For Fe4Co3Rh (P4/mmm), which biaxial strain in the (001) plane gives a mean nearest-neighbour distance of 2.442 Å, within 0.001 Å? Each run is a PBEsol calculation in the unnamed plane-wave code. Runs can be made only at -3.6, -2.4, -1.2 and 0 %. Settings in between cannot be run.

First run: 0 %, giving 2.449 Å. Because stretching a crystal usually moves its atoms apart and the current value is too high, the next setting to try is −2.4 %. This yields 2.437 Å.

From the last two runs, a straight line puts the target at about −1.4 %. At −1.2 % the value is 2.442 Å. The result is close enough to the target 2.442 Å. No further run is needed.

The following table gives each run in the order it was made.

| strain (%) | mean nearest-neighbour distance (Å) |
|---|---|
| 0 | 2.449 |
| −2.4 | 2.437 |
| −1.2 | 2.442 |